This entry searches 11 crystals that contain zinc for a band gap of 3.2 eV, allowing a deviation of 0.1 eV. Each candidate is calculated separately with HSE06 in VASP 6.6.1. All structures used here were first relaxed with PBEsol. The candidates, together with their known mean atomic mass, are as follows:

```
candidate              mean atomic mass (u)
ZnSnSb2 (I-42d)                       106.9
ZnCd3S4 (P-43m)                        66.4
CaZnSbF (P4/nmm)                       61.6
ZnAlAsS (R3m)                          49.8
ZnS (wurtzite)                         48.7
ZnIn6SiN8 (Pm)                         55.9
Zn2CdBr4F2 (I4/mmm)                    66.8
Zn5SeS4 (I-4m2)                        53.4
MgZnSiO4 (I2_12_12_1)                  26.0
Zn4SeS3 (P3m1)                         54.6
Zn4TeSe3 (P3m1)                        78.3
```

Among crystals that contain zinc, a higher mean atomic mass has generally gone together with a smaller band gap in earlier results, and the search makes use of this. Starting with Zn2CdBr4F2, one obtains a band gap of 2.9 eV. A lower mean atomic mass is called for, as the last value was too low. For CaZnSbF, with a mean atomic mass of 61.6 u, the calculation gives 1.0 eV. The outcome for CaZnSbF departs from what the mean atomic mass would suggest, moving away from the target. With this in mind, the search is continued. Being too low, this result points to a crystal with a lower mean atomic mass. The choice falls on MgZnSiO4 (26.0 u), which yields 5.4 eV. On a linear estimate from the two most recent results, the target corresponds to a mean atomic mass near 43.8 u. The closest remaining candidate is ZnS, at 48.7 u. Its result is 3.5 eV. The last two results, joined by a straight line, suggest a mean atomic mass of about 52.3 u. Among the candidates not yet calculated, Zn5SeS4 (53.4 u) is closest. It gives 3.2 eV. This value agrees with the target of 3.2 eV within the tolerance, so this crystal is the one sought.